Which of 10 crystals of space group P3m1 has an elastic constant C11 of 200.63 GPa, within 10.00 GPa? To answer this, PET-OMat-S calculations are run in UPET 0.3.1 on one candidate after another. The following table collects the mean nearest-neighbour distance of every candidate, taken from earlier calculations.

\begin{tabular}{lr}
\hline
candidate & mean nearest-neighbour distance (Å) \\
\hline
InNiAu2Sn & 2.74 \\
Ga6Sb3As2P & 2.53 \\
Zn6TeSe5 & 2.50 \\
HfVWC3 & 2.17 \\
Fe2Co7Pt & 2.47 \\
Sr4Al3GaSi4H4 & 2.12 \\
Zr2HfTaNb2N6 & 2.23 \\
Si4GeSn2C5 & 1.98 \\
Al4In2AsP5 & 2.42 \\
Zn3HgTe3S & 2.59 \\
\hline
\end{tabular}

The choice was guided by a trend seen in earlier results for crystals of space group P3m1, namely that a larger mean nearest-neighbour distance mostly comes with a lower elastic constant C11.

For HfVWC3, the first candidate, the elastic constant C11 is 508.56 GPa. As this is above the target, the next candidate is Zn3HgTe3S, whose mean nearest-neighbour distance of 2.59 Å is larger. Its calculation yields 61.85 GPa. A straight line through the last two results puts the target at a mean nearest-neighbour distance of about 2.46 Å. Of the remaining candidates, Fe2Co7Pt comes nearest, with 2.47 Å, and it gives 266.41 GPa. A linear estimate from the two most recent results places the target near a mean nearest-neighbour distance of 2.51 Å. Among the crystals left, Zn6TeSe5, with 2.50 Å, is closest and yields 87.72 GPa. At this point the search comes to an end without a match. Taken together, the results so far and the rule that guided the search place the wanted crystal at a mean nearest-neighbour distance between 2.47 Å and 2.50 Å, yet none of the candidates not yet tried falls in that interval. The closest result was that of Fe2Co7Pt, at 266.41 GPa.